## Films that contain yttrium: locating a target band gap

Exercise: which of 13 films that contain yttrium has a band gap of 1.02 eV, within 0.06 eV? The band gap is calculated one candidate at a time with r2SCAN in the unnamed code. Earlier calculations give the following values of mean nearest-neighbour distance for the candidates.

```
candidate	crystal structure	film	mean nearest-neighbour distance (Å)
YCu2(100)	Imma	4.2 Å	2.56
Y2Si2O7(110)	C2/m	10.8 Å	1.73
Y2Sc3In5N10(010)	–	8 Å, Y at the surface	2.21
Y2Sc2Si3(11-20)	P-6m2	7.1 Å	2.66
YAlInN3(11-20)	P3m1	6.5 Å	2.03
YSc3InN5(110)	I4mm	4.6 Å	2.17
Y2BiO2(100)	I4/mmm	7.8 Å	2.36
YInB2N4(010)	Cm	7.2 Å	1.65
Y4ScAs5(100)	I4/m	9.0 Å	2.76
YGe3(001)	Cmcm	5.8 Å	2.60
YSc2N3(001)	Cmcm	4.7 Å	2.14
Y3In2N5(11-20)	R-3m	6.9 Å	2.21
Y2AlRe2Sb(010)	Amm2	8.4 Å	2.69
```

In earlier results for films that contain yttrium, crystals with a larger mean nearest-neighbour distance mostly have a smaller band gap. This rule, which applies to films that contain yttrium, directs the search. Start with Y2Sc2Si3(11-20). The result is 0.00 eV. The result is below target, so a smaller mean nearest-neighbour distance is called for. Y2BiO2(100) has 2.36 Å and comes out at 0.00 eV. The result falls short of the target. We therefore choose YSc2N3(001), whose mean nearest-neighbour distance is smaller (2.14 Å), and obtain 1.05 eV. The result meets the target of 1.02 eV, so this is the crystal that was looked for.